We want the biaxial strain in the (10-10) plane at which MnFeAs (P-62m) has a density of 7.961 g/cm³, give or take 0.020 g/cm³. The runs below use PBE in GPAW. The settings available are -3, -1.5, 0, +1.5 and +3 %. No other values can be run.

At 0 % the result is 7.840 g/cm³. At this point the result is too low. The physics helps here: stretching a crystal usually lowers its density. So -3 % is the sensible next step, and it returns 8.091 g/cm³. The linear estimate through the last two runs is about -1.4 %. Running the nearest setting, -1.5 %, gives 7.965 g/cm³. That meets the target within the tolerance, and the search ends here.